**Strain along [1-100] under uniaxial stress as a control on the minimum direct gap of AlB5N6 (P3m1)**

We ask at which strain along [1-100] under uniaxial stress the minimum direct gap of AlB5N6 (P3m1) reaches 0.944 eV, within 0.020 eV, and answer this with calculations using GFN1-xTB in tblite. Only the settings -2, -1, 0, +1 and +2 % enter the calculations, so the answer must come from among them.

We begin at 0 % and obtain 0.880 eV. The first value is too low, but the way up is not yet clear. A run at +2 % gives 1.010 eV. The linear estimate from the last two runs points to about +1.0 %. We run the nearest available setting, +1 %, and obtain 0.945 eV. With this result inside the tolerance, the search concludes.